### Search over pressure for a target mean nearest-neighbour distance of Ba2SiO4 (Pnma)

For Ba2SiO4 (Pnma), the pressure was sought at which the mean nearest-neighbour distance equalled 1.9256 Å to within 0.0007 Å. The mean nearest-neighbour distance was calculated with r2SCAN+D3(BJ) using the unnamed code. No settings other than 0, 1.5, 3 and 6 GPa could be used for the runs.

The search began at 3 GPa, where the result was 1.9184 Å. The current value was too low, and because pressure usually brings the atoms closer together, the search turned to the side this implied. At 0 GPa the result was 1.9252 Å. As this was within the tolerance, the search stopped at that point.